## Which strain along [0001] under uniaxial stress gives TeO3 (R-3c) the minimum direct gap we want?

We want to know at which strain along [0001] under uniaxial stress the minimum direct gap of TeO3 (R-3c) comes to 1.188 eV, allowing 0.010 eV either way. PBEsol calculations in the unnamed plane-wave code will tell us. The settings you can choose from are 0, +1, +2 and +3 %, and nothing in between can be run.

Our first run is at 0 %. The result is 1.403 eV.

With +2 %, the next run gives 1.264 eV. This is the only direction left, because the first run used the last setting at one end of the range and its value was too high.

From a straight line through the last two points, the target should lie near +3.1 %. The closest setting we can use is +3 %, and there the result is 1.186 eV.

This lies within the tolerance of the target, so no further runs are needed.